We look for the biaxial strain in the (100) plane at which MgB2H8 (P4_2nm) has an effective hole mass of 1.88 mₑ, within 0.01 mₑ. The runs use r2SCAN in GPAW. The available settings are -0.5, 0, +0.5 and +1 %. No other settings can be run.

Starting at +0.5 % yields 1.92 mₑ. Above target. With only one run the direction is unclear, so we test 0 %, which gives 1.96 mₑ.

A straight line through the last two runs reaches the target near +1.00 %. The closest available setting is +1 %, which gives 1.88 mₑ. That matches 1.88 mₑ within the tolerance, and the search is done.